Which pressure brings the lattice parameter c of B2PN (P3m1) to 18.65 Å, within 0.06 Å, was established by successive GFN1-xTB calculations with tblite. Calculations are available only at 0, 2, 4 and 6 GPa, so the search is confined to these settings.

A first run at 0 GPa produces 19.24 Å. It is known that pressure usually shortens the lattice parameters. As the result so far was too high, the search continued with 4 GPa, yielding 18.24 Å. The straight line connecting the two latest results crosses the target at about 2.4 GPa, and the nearest available choice, 2 GPa, gives 18.61 Å. That result falls within the tolerance, which brought the search to an end.